Number of layers and the band gap of GeSe (Pnma)

Search log for GeSe (Pnma): which number of layers gives a band gap of 1.310 eV, with a tolerance of 0.010 eV? Each point is an LAK calculation in VASP 6.6.1. The geometries used here come from an earlier relaxation with rev-vdW-DF2. Available settings for the runs: 1, 2, 3 and 4 layers, and no others.

A first run is made at 3 layers and gives 1.188 eV. The value lies below the target. Since one run cannot tell which direction helps, a second is made at 1 layer, with 1.373 eV. With the target between the results at 1 layer and 3 layers, a point in between, 2 layers, comes next, yielding 1.304 eV. This meets the tolerance. Search finished.